Target: a volume per atom of 11.6 Å³ for AlCuF4 (Cmmm), with a tolerance of 0.1 Å³. The setting to vary is the pressure, and the calculations use PBE+D3(BJ) in VASP 6.6.1. We can only run the calculations at 0, 0.5, 1 and 2 GPa.

The first run, at 0 GPa, gives 12.1 Å³.

The value so far is too high. Since pressure lowers the volume per atom, we move to 0.5 GPa, which gives 12.0 Å³.

The linear estimate from the last two runs puts the target near 2.50 GPa. We run at 2 GPa, the closest setting available, and get 11.6 Å³.

The result matches the target within the tolerance, so we stop here.

The table below lists all runs described above, in the order in which they were made.

| pressure (GPa) | volume per atom (Å³) |
|---|---|
| 0 | 12.1 |
| 0.5 | 12.0 |
| 2 | 11.6 |